## Ti3Ru7W3 (R3m): setting the density by means of biaxial strain in the (0001) plane

At which biaxial strain in the (0001) plane does Ti3Ru7W3 (R3m) attain a density of 11.765 g/cm³, within a tolerance of 0.030 g/cm³? Calculations with PET-OMat-S in UPET are used to answer this. The set of admissible settings is restricted to -2.4, -1.2, 0, +1.2 and +2.4 %.

Starting at +2.4 %, the value obtained is 11.494 g/cm³.

The present value is too low. As stretching a crystal usually lowers its density, the appropriate next setting is 0 %. The calculation at this setting gives 11.762 g/cm³. This value agrees with the target of 11.765 g/cm³ within the tolerance, so no further run is required.